**Finding a crystal with a given minimum direct gap among crystals that contain sulfur**

We seek, among 12 crystals that contain sulfur, a crystal with a minimum direct gap of 3.047 eV. A deviation of 0.100 eV is accepted. Each candidate is calculated separately with PBEsol+D3, using GPAW 26.7.0. The structures used here come from an earlier relaxation with r2SCAN. Below, the candidates appear with their known mean atomic mass.

```
candidate   structure  mean atomic mass (u)
ZnCdHgS3         P3m1                  79.1
GaInS3            R3c                  56.1
Al2CdS4           I-4                  42.1
Mg5ZnS6          C2/m                  31.6
GaAgSeS    I2_12_12_1                  72.2
Cd5SeS4          Imm2                  76.9
Be2GaCuS4       I-42m                  34.9
AlAgSeS    I2_12_12_1                  61.5
AgSbS2           C2/c                  73.4
Be2InCuS4       I-42m                  40.6
BaCSNCl        P2_1/m                  46.2
Li2S            Pn-3m                  15.3
```

The choice is guided by a trend. For crystals that contain sulfur, those with a higher mean atomic mass mostly show a smaller minimum direct gap. The starting candidate is GaAgSeS. The value obtained is 0.675 eV. The result lies below the target. We therefore turn to a crystal with a lower mean atomic mass: Mg5ZnS6, at 31.6 u. Its value is 2.124 eV. This is too low. The next candidate should have a lower mean atomic mass. We take Li2S, with a mean atomic mass of 15.3 u. It gives 3.028 eV. This crystal meets the requirement, and the search ends.